Share of Ga replaced by Al as a means of setting the lattice parameter b of Ga4SbAs2P (Cm)

At what share of Ga replaced by Al does the lattice parameter b of Ga4SbAs2P (Cm) reach 4.0068 Å, within 0.0060 Å? We answer this with GFN1-xTB calculations in tblite 0.8.0. Runs are limited to 0, 25, 50 and 75 %, and no intermediate settings are available.

A first calculation is made at 0 % and gives 4.1212 Å.

At the extreme setting used first, the value was too high. Settings on one side are therefore the only ones left, and 50 % was tried next. It gave 4.0389 Å.

Drawing a straight line through the two most recent points gives about 70 % for the target. The closest setting we can use is 75 %, and it yields 4.0052 Å.

This lies within the tolerance, and the search is complete after three runs in total.